Which of 12 crystals of space group I-4 has a maximum zone-centre phonon frequency without LO shift of 524.28 cm⁻¹, within 30.00 cm⁻¹, is settled here by calculating the candidates one after another with PBEsol in VASP 6.6.1. The table below lists the volume per atom of each candidate, taken from earlier calculations.

| candidate | volume per atom (Å³) |
|---|---|
| LiCdAgSiSe4 | 24.2 |
| SiGeS4 | 22.5 |
| BPSe4 | 22.3 |
| AlSbO4 | 19.1 |
| K2BaGeO4 | 19.9 |
| Tl2CuAgTe4 | 32.3 |
| LiGeBO4 | 10.0 |
| Si9C | 17.6 |
| ZnGa2Se4 | 23.5 |
| HfSi5N8 | 10.5 |
| Al4SbAs2P | 23.7 |
| Na2CuPS4 | 20.4 |

Among crystals of space group I-4, a larger volume per atom has mostly gone with a lower maximum zone-centre phonon frequency without LO shift in earlier results, and the choice of candidates follows this.

With AlSbO4 as the first candidate, the result is 887.95 cm⁻¹. Next comes Al4SbAs2P, chosen for its larger volume per atom of 23.7 Å³ because the last result was too high, and it yields 390.20 cm⁻¹. The last two results, joined by a straight line, point to a volume per atom of about 22.5 Å³. With 22.5 Å³, SiGeS4 comes closest of the remaining candidates. Its result is 522.61 cm⁻¹. Since the result is close enough to the target of 524.28 cm⁻¹, this is the crystal sought, found after three runs.